Selection among crystals of space group P3m1 by effective electron mass

Target: effective electron mass = 0.40 mₑ ± 0.01 mₑ. Candidates: 10 crystals of space group P3m1. Method: WC in GPAW, one candidate per run. The geometries were taken from a prior relaxation with PBEsol. Earlier calculations give the following values of minimum direct gap for the candidates.

| candidate | minimum direct gap (eV) |
|---|---|
| MgPbTeSe | 1.342 |
| Cd6SeS5 | 0.631 |
| AlGa3P4 | 1.488 |
| Al2GaAs3 | 1.058 |
| Al2BSbP2 | 1.544 |
| Be2HgS3 | 1.050 |
| AlGaBP3 | 1.127 |
| Mg2HgS3 | 1.005 |
| Zn2Pb2SeS3 | 1.440 |
| Al2InAsP2 | 1.039 |

For crystals of space group P3m1, earlier results indicate that the effective electron mass is mostly larger where the minimum direct gap is larger. The search uses this as a guide.

The first run, on AlGaBP3, yields 0.38 mₑ. Since the value lies below the target, MgPbTeSe is chosen for its larger minimum direct gap of 1.342 eV. It yields 0.40 mₑ. This crystal is the one sought, and the search ends after two runs.